Among 14 crystals that contain palladium, which one has a bulk modulus equal to 199 GPa, to within 5 GPa? We answer this by calculating the bulk modulus of candidates in turn, using PET-OMat-S in UPET.

From earlier calculations, the volume per atom of each candidate is already known, as listed below.

```
candidate,structure,volume per atom (Å³)
NiPd3Si8,Pm-3m,15.6
PdIr3Ge4,Pm,16.2
Cu2Ag3PdSn2,Pm,17.3
NiPdGe,P3m1,14.1
CuPdSn8,C222,25.0
Fe2Ni2PdIr3,Pmm2,13.1
Fe2Ni3Pd2Ir,Pmm2,12.8
AuPd,P4/mmm,16.6
MnFeCoPd,Pmmm,13.4
Ni7Pd,C2/m,11.4
CoPdSi4,P4/mmm,14.3
BaSrHf2Pd4Bi4,R3m,27.2
HfPdSi2,Pmc2_1,16.3
AgHgPd2,C2/m,17.3
```

For crystals that contain palladium, earlier results indicate that the bulk modulus is mostly lower where the volume per atom is larger. We let this steer the search.

Starting with AgHgPd2, the calculation gives 116 GPa. Since the value is too low, we choose Ni7Pd, with a smaller volume per atom of 11.4 Å³, and obtain 199 GPa. So this is the crystal we were seeking, and no further candidates need be examined.